Matching a target basal-plane lattice thermal conductivity at 300 K within crystals of space group I-4m2

Using PBEsol in VASP 6.6.1, we calculate the basal-plane lattice thermal conductivity at 300 K of 12 crystals of space group I-4m2 one by one until one reaches 22.43 W/(m K) within 3.00 W/(m K).

From earlier calculations, the transverse speed of sound of each candidate is known:

| candidate | transverse speed of sound (km/s) |
|---|---|
| MgHg2S3 | 1.7 |
| Al2GaP2N | 4.2 |
| Mg3SeS2 | 2.6 |
| AlIn2Sb3 | 2.1 |
| AlGa2As2P | 3.2 |
| AlIn2N3 | 3.4 |
| Cd3Te2Se | 1.6 |
| MgZn2Se3 | 2.2 |
| AlB2Sb3 | 3.1 |
| Si2Ge | 4.2 |
| AlGa2In2Sb5 | 2.2 |
| Al2GaAs2P | 3.3 |

Earlier work on crystals of space group I-4m2 shows the basal-plane lattice thermal conductivity at 300 K mostly rising together with the transverse speed of sound, so candidates with a higher transverse speed of sound are expected to have a higher basal-plane lattice thermal conductivity at 300 K.

Our first calculation, on AlB2Sb3, returns 50.89 W/(m K). Too high. The next candidate, AlIn2Sb3, has a lower transverse speed of sound (2.1 km/s) and yields 11.25 W/(m K). The result falls short of the target. We therefore pick Mg3SeS2, whose transverse speed of sound is higher at 2.6 km/s, and obtain 14.82 W/(m K). After three runs, the search ends without a match. The results so far and the search rule place the transverse speed of sound of the wanted crystal between 2.6 km/s and 3.1 km/s, yet none of the untried candidates falls in that range. The closest result belongs to Mg3SeS2, at 14.82 W/(m K).